## Determination of the pressure at which W3MoO12 (Pmm2) attains a specified lattice parameter a

Calculations with CHGNet 0.3.0, carried out in the chgnet package, were used to determine the pressure at which the lattice parameter a of W3MoO12 (Pmm2) equals 5.4000 Å within 0.0050 Å. The search is restricted to the computed settings, namely 0, 4, 8 and 12 GPa.

The search begins at 0 GPa, where the result is 5.4300 Å. As pressure usually shortens the lattice parameters, and the value obtained so far was too high, the search continued with 4 GPa. The result was 5.3967 Å.

This value lies within the tolerance of the target, and the search stops after two runs. Between the calculated points, the value of 5.4000 Å itself corresponds to approximately 3.60 GPa.